The task is to find the pressure that brings the lattice parameter c of BaTiO3 (P4mm) to 4.132 Å within 0.010 Å. I use PBE in VASP for each run. The settings available to me are 0, 2.5, 5 and 7.5 GPa, and nothing in between.

I start at 7.5 GPa, which gives 4.027 Å. So far the value is too low. From physics, pressure usually shortens the lattice parameters. I therefore continue with 5 GPa, and the result is 4.073 Å. A straight line through the last two runs reaches the target at about 1.8 GPa. The nearest available setting is 2.5 GPa, which gives 4.135 Å. I am now within the tolerance of the target and stop after three runs.